Tuning the transverse strain of BN (wurtzite) by strain along [1-100] under uniaxial stress

Target: a transverse strain of 0.240 % for BN (wurtzite), within 0.020 %. Calculations with PBE in VASP 6.6.1 search over strain along [1-100] under uniaxial stress. Only the settings -2.4, -1.2, +1.2 and +2.4 % are available for runs.

Run one: -1.2 %, with 0.115 %.

Because a crystal that is stretched in one direction usually shrinks across it, a value that is too low points to -2.4 %. That setting gives 0.241 %. The run at -2.4 % lands within tolerance: 0.241 %. Total: two runs.